This memo describes a search for the biaxial strain in the (110) plane at which BaPdF4 (I4/mcm) has a mean nearest-neighbour distance of 2.110 Å, with a tolerance of 0.001 Å. The calculations use PET-OMat-S in UPET 0.3.1. Calculations are available only at the following settings: -2.25, -1.5, -0.75 and 0 %.

The starting point is 0 %. The result there is 2.120 Å. With the result too high, the next setting is chosen on the side indicated by physics: stretching a crystal usually moves its atoms apart. The run at -0.75 % returns 2.115 Å. The linear estimate based on the last two runs is approximately -1.50 %. The closest setting that can be used is -1.5 %, and it yields 2.110 Å. The result agrees with the target of 2.110 Å within the tolerance, so no further runs are needed.

The following table records all runs described above, in chronological order.

| strain (%) | mean nearest-neighbour distance (Å) |
|---|---|
| 0 | 2.120 |
| -0.75 | 2.115 |
| -1.5 | 2.110 |